## The strain along [100] under uniaxial stress at which TaNbAl2O8 (Cm) reaches a given band gap

The question here is what strain along [100] under uniaxial stress brings the band gap of TaNbAl2O8 (Cm) to 3.044 eV, within 0.005 eV. Runs with PBEsol in GPAW are used to find it. Calculations exist at 0, +1, +2 and +3 %. Settings in between were not run.

At +3 %, the first calculation gives 2.988 eV. The search started at one end of the available settings. That first value is too low, so the remaining candidates all lie on one side, and +1 % comes next. Its result is 3.041 eV. That lies close enough to the target of 3.044 eV, so no further runs are needed.